The aim is to locate the strain along [010] under uniaxial stress for which FePI (Pmn2_1) has a volume per atom of 17.615 Å³, accurate to 0.020 Å³, and GPAW calculations at the PBEsol level serve this purpose. Only the settings -2, -1, 0, +1 and +2 % are accessible to the calculations, which restricts the comparison to these points.

Starting at 0 %, one obtains 17.665 Å³. The result so far was too high, and since stretching a crystal usually gives it more volume, the next run used -2 %, which gave 17.484 Å³. A linear estimate based on the two latest runs gives roughly -0.6 %, and the calculation at the closest available setting, -1 %, returns 17.574 Å³. The search ended without a suitable setting. The target of 17.615 Å³ lies between the results for -1 % and 0 %, which are neighbours among the available settings, but neither falls within the tolerance. The closer of the two is -1 %, with 17.574 Å³, and a straight line between the two results reaches the target at about -0.5 %.